The aim was to find, among 13 crystals that contain silicon, a crystal with a volume per atom of 15.0 Å³ within 0.4 Å³. Calculations used PBE in VASP, one candidate after another.

Below, the candidates are listed with their known mean atomic mass.

```json
[
  {"candidate": "V3In9Si", "structure": "P6_3/mmc", "mean atomic mass (u)": 93},
  {"candidate": "Y2NiSiO6", "structure": "P4/mmm", "mean atomic mass (u)": 36},
  {"candidate": "CrSi2", "structure": "P6_422", "mean atomic mass (u)": 36},
  {"candidate": "Hf4Ni4Si7", "structure": "I4/mmm", "mean atomic mass (u)": 76},
  {"candidate": "Ba3SiS", "structure": "Pm-3m", "mean atomic mass (u)": 94},
  {"candidate": "Si2GeSnO8", "structure": "Pmmm", "mean atomic mass (u)": 31},
  {"candidate": "WMoSi3Ge", "structure": "Amm2", "mean atomic mass (u)": 73},
  {"candidate": "Si4GeSnN8", "structure": "Pm", "mean atomic mass (u)": 30},
  {"candidate": "ZrSiO4", "structure": "F222", "mean atomic mass (u)": 31},
  {"candidate": "PdSi2", "structure": "P6_3/mmc", "mean atomic mass (u)": 54},
  {"candidate": "TbRhSi3", "structure": "I4mm", "mean atomic mass (u)": 69},
  {"candidate": "Dy2Fe2PtSi5", "structure": "Ibam", "mean atomic mass (u)": 77},
  {"candidate": "Co2Ni4PtIrSi8", "structure": "Pm", "mean atomic mass (u)": 60}
]
```

For crystals that contain silicon, earlier results show that the volume per atom is mostly larger where the mean atomic mass is higher. The search made use of this.

Ba3SiS was calculated first. It gives 42.7 Å³.

The value is too high. The next candidate, Si4GeSnN8, has a lower mean atomic mass of 30 u and gives 11.9 Å³.

The result falls short of the target. Y2NiSiO6, with its higher mean atomic mass of 36 u, gives 10.4 Å³.

The result for Y2NiSiO6 runs against the expected trend. So the mean atomic mass does not fully determine the outcome. To raise the result, we chose PdSi2, whose mean atomic mass is higher (54 u). This gives 15.3 Å³.

This crystal meets the target of 15.0 Å³, and the search ends.